## Selecting a crystal from crystals of four elements by its effective hole mass

Among 12 crystals of four elements, we seek one whose effective hole mass equals 2.20 mₑ within 0.08 mₑ, evaluating the candidates one after another with LDA in GPAW. The band gap of each candidate is known from earlier calculations and is listed in the following table.

```
candidate   structure  band gap (eV)
AlGaAsP          P3m1          1.076
Zn6Te2SeS3       P3m1          0.308
Al4SbAs2P          Pm          0.643
MgCd2Te2S       I-4m2          1.071
Hf2GeSnO8          Pm          2.809
TiSiN2O            Cc          2.550
Na2In2SeS3         Cm          1.311
Ca2ZnWO6       P2_1/c          2.994
AlGa2InP4       P-4m2          1.305
Al2GaBAs4       P-42m          0.544
YScAl2O6        I-42m          2.977
Ti2SnPb3O9         Cm          2.143
```

Earlier results for crystals of four elements show that those with a larger band gap mostly have a larger effective hole mass, and this guided the choice of candidates. Starting with Al4SbAs2P, the calculated effective hole mass is 0.36 mₑ. To raise the result, we choose a crystal with a larger band gap, Hf2GeSnO8 at 2.809 eV, which gives 2.77 mₑ. A linear estimate from the last two results places the target near a band gap of 2.297 eV, so we take Ti2SnPb3O9, the closest remaining candidate at 2.143 eV, which yields 0.58 mₑ. From the last two results, a linear estimate suggests a band gap of about 2.636 eV. Among the remaining crystals, TiSiN2O (2.550 eV) lies nearest and gives 2.15 mₑ. This is the crystal that was sought, and the search ends here.